Selection of crystals that contain titanium by mean nearest-neighbour distance

The question was which of 9 crystals that contain titanium had a mean nearest-neighbour distance of 2.47 Å, within 0.03 Å. It was answered by rev-vdW-DF2 calculations in VASP, one candidate after another. The mean atomic mass of every candidate was already known and is listed below.

| candidate | structure | mean atomic mass (u) |
|---|---|---|
| TiZn2GeO6 | R3 | 34.7 |
| MgTiO3 | P4mm | 24.0 |
| Ti2W2Te7Se | P3m1 | 119.6 |
| TiNiP2Se6 | C2 | 64.2 |
| TiTe2 | P6_3mc | 101.0 |
| Ti3VC4 | Pm-3m | 30.3 |
| Ti3WTe6Se2 | P3m1 | 104.2 |
| TiNiCl6 | R3 | 39.9 |
| ZrTiSi2Ge2 | F222 | 56.8 |

In earlier results for crystals that contain titanium, those with a higher mean atomic mass mostly also had a larger mean nearest-neighbour distance, and this trend guided the search.

The first calculation, for MgTiO3, gave a mean nearest-neighbour distance of 1.89 Å. Since the value was too low, TiTe2 was calculated next, as its mean atomic mass of 101.0 u was higher. The result was 2.77 Å. The straight line through the two latest results met the target at a mean atomic mass of about 74.8 u, and TiNiP2Se6, at 64.2 u, was the nearest candidate left. It gave 2.28 Å. The search ended without a match. Based on the results obtained and the rule that guided the search, the wanted crystal was expected to have a mean atomic mass between 64.2 u and 101.0 u, but none of the untried candidates fell in that range. The closest result was that of TiNiP2Se6, at 2.28 Å.